The biaxial strain in the (001) plane at which AlGa3O6 (Cm) reaches a target band gap

We look for the biaxial strain in the (001) plane at which the band gap of AlGa3O6 (Cm) reaches 2.699 eV within 0.007 eV, and answer this with LDA calculations in SIESTA. We use crystal structures that were relaxed beforehand with PBEsol. Only the settings -1.5, -1, -0.5 and 0 % are open to calculation.

The search begins at 0 %, where the result is 2.571 eV. A first result below the target at the outermost setting leaves only one direction open. The search therefore turns to -1 % and finds 2.664 eV. A straight line through the last two runs reaches the target at about -1.38 %. The nearest available setting is -1.5 %, and it gives 2.703 eV. The result meets the target within the tolerance, and the search stops after three runs.